Exercise: at which biaxial strain in the (0001) plane does the band gap of SiC (P3m1) reach 2.08 eV, within 0.01 eV? We answer this with calculations using GFN1-xTB in tblite. The crystal structures were relaxed beforehand with PBE. Calculations are available only at 0, +1, +2 and +3 %.

At 0 %, the first calculation gives 2.17 eV. Step 2. The value from the first run is too high. That run used an end setting, so all remaining settings lie on one side of it. We take +1 % next. The result is 2.14 eV. The last two runs define a straight line. On it, the target lies at roughly +3.0 %. The closest setting we can use is +3 %, which gives 2.08 eV. The target of 2.08 eV is reached within the tolerance. The search ends after three runs.